Finding a target electron affinity in films with (11-20) faces

This search covers 15 films with (11-20) faces. The target is an electron affinity of 3.40 eV, within 0.06 eV, and each candidate gets its own PBE0@PBE run in GPAW. The relaxed structures come from PBEsol.

We already have the band gap of every candidate from earlier calculations. The table shows them.

| candidate | crystal structure | film | band gap (eV) |
|---|---|---|---|
| LiGaS2(11-20) | P3m1 | 15.2 Å | 3.21 |
| K2SeBr2O5(11-20) | – | 12 Å, Se at the surface | 4.18 |
| Al2O3(11-20) | R-3 | 7.2 Å | 6.11 |
| AlIn2Sb3(11-20) | P3m1 | 9.1 Å | 1.91 |
| Mg2PCl(11-20) | P-6m2 | 4.5 Å | 3.51 |
| AlInAs2(11-20) | R3m | 8.3 Å | 2.43 |
| In2AsP(11-20) | R3m | 4.2 Å | 2.95 |
| BaAg2S2(11-20) | P-3m1 | 6.5 Å | 2.91 |
| TlBiTeSe(11-20) | R3m | 8.7 Å | 1.94 |
| RbKCl2(11-20) | R-3m | 4.5 Å | 6.52 |
| Al3In2B5N10(11-20) | – | 7 Å, In at the surface | 2.47 |
| InAlN2(11-20) | P3m1 | 6.6 Å | 2.87 |
| Li2TaNbO6(11-20) | R-3 | 5.2 Å | 6.06 |
| GaN(11-20) | wurtzite | 4.8 Å | 3.28 |
| MgGeN2(11-20) | P3m1 | 9.6 Å | 2.78 |

Earlier results for films with (11-20) faces show that a larger band gap mostly goes with a smaller electron affinity. This guides the choice.

1. First candidate: RbKCl2(11-20), with 0.88 eV.
2. That falls short. A smaller band gap should help, so we take TlBiTeSe(11-20) with 1.94 eV. It yields 3.26 eV.
3. Below target. AlIn2Sb3(11-20) has a smaller band gap, 1.91 eV, and gives 3.40 eV.

That is the crystal we were after. The search ends.